Looking through crystals of space group Pmm2 that contain germanium for a set value of longitudinal speed of sound

The question is which of 12 crystals of space group Pmm2 that contain germanium has a longitudinal speed of sound of 5.196 km/s, to within 0.060 km/s. The longitudinal speed of sound is calculated for one candidate at a time with PET-OMAD-S in UPET. Below, for each candidate, is its mean atomic mass, which is known beforehand.

```
candidate	mean atomic mass (u)
NbWSiGe	94
Ti3MoSi2Ge2	55
ZrNbSiGe	71
Au6GeSn	172
HfNbSiGe	93
Si11Ge	32
Ti2Nb2Si3Ge	55
TaSi5Ge6	63
Ti3WSi2Ge2	66
TiVGe2	61
Si5Ge6Pb	65
GaCu6Ge	65
```

Earlier results for crystals of space group Pmm2 that contain germanium show that those with a higher mean atomic mass mostly have a lower longitudinal speed of sound, which guides the choice here.

Starting with Ti3MoSi2Ge2: 6.102 km/s. As the result is above the target, the next candidate should have a higher mean atomic mass. NbWSiGe, at 94 u, comes out at 5.061 km/s. A straight line through the last two results puts the target at a mean atomic mass of about 89 u. Of those left, HfNbSiGe (93 u) is nearest, and it gives 4.513 km/s. HfNbSiGe went the wrong way, contrary to the rule of thumb. Clearly mean atomic mass does not settle the matter on its own, and we carry on. Since that is too low, Ti3WSi2Ge2 is run next for its lower mean atomic mass (66 u). It gives 5.683 km/s. On a straight line through the last two results, the target would lie at a mean atomic mass of roughly 77 u. Among the remaining candidates ZrNbSiGe comes closest, with 71 u. It gives 5.234 km/s. This crystal meets the target of 5.196 km/s, so no further candidates need checking.